Using SIESTA 5.4.2 with PBEsol, we change the strain along [001] under uniaxial stress for InAgSe2 (I-42d) until its volume per atom lies within 0.004 Å³ of 28.044 Å³. The available settings are 0, +0.8, +1.6 and +2.4 %, and no others.

We start at 0 % and obtain 27.988 Å³. The current result is too low. Because stretching a crystal usually gives it more volume, the step goes to +0.8 %. It gives 28.017 Å³. A straight line through the last two runs reaches the target near +1.54 %. The nearest available setting is +1.6 %, which gives 28.046 Å³. The result is close enough to 28.044 Å³, and the search ends here.